Solving for the biaxial strain in the (001) plane at which Ba2SnO4 (I4/mmm) reaches a target volume per atom

We seek the biaxial strain in the (001) plane at which Ba2SnO4 (I4/mmm) has a volume per atom of 17.27 Å³, within 0.07 Å³. The calculations use PET-OMat-S in UPET. Only the following settings can be computed: -1.5, 0, +1.5 and +3 %.

At 0 %, the first run yields 17.11 Å³.

The value so far is too low. We know that stretching a crystal usually gives it more volume. The next setting is therefore +1.5 %. It gives 17.45 Å³. The settings 0 % and +1.5 % are neighbours. The target 17.27 Å³ lies between their results. Neither result is within the tolerance. The closest is 0 %, with 17.11 Å³. A straight line between the two results reaches the target at about +0.7 %.